# Selecting from crystals of three elements by band gap

This search covers 11 crystals of three elements, and the aim is a band gap of 5.2 eV within 0.2 eV. Candidates are calculated one by one with HSEsol in VASP. All calculations start from structures previously relaxed with PBEsol.

The following table gives the mean atomic mass of each candidate, which is already known.

| candidate | structure | mean atomic mass (u) |
|---|---|---|
| GaAlP2 | Pmn2_1 | 39.7 |
| Ga3AlAs4 | P3m1 | 67.0 |
| NaYbSe2 | R-3m | 88.5 |
| HfTiO4 | P2_12_12 | 48.4 |
| BaVO3 | cubic perovskite | 47.3 |
| Al3Sb2As | I-4m2 | 66.6 |
| GaInSb2 | Ima2 | 107.0 |
| NaLi7O4 | Cm | 11.3 |
| ZnCd3Te4 | Cm | 114.1 |
| IrSbS | Pca2_1 | 115.3 |
| ScInN2 | P4/mmm | 46.9 |

Earlier results for crystals of three elements show that those with a higher mean atomic mass mostly have a smaller band gap, and this guides the choice. A first calculation, for Ga3AlAs4, yields a band gap of 1.4 eV. This is too low, so a crystal with a lower mean atomic mass is next: NaLi7O4, with 11.3 u. It gives 5.9 eV. With the result too high, GaAlP2 is chosen for its higher mean atomic mass of 39.7 u. It yields 2.2 eV. No remaining candidate has a mean atomic mass between 11.3 u and 39.7 u, which is where the results so far and the guiding rule put the wanted crystal. The search therefore ends without finding it. The nearest value was 5.9 eV, obtained for NaLi7O4.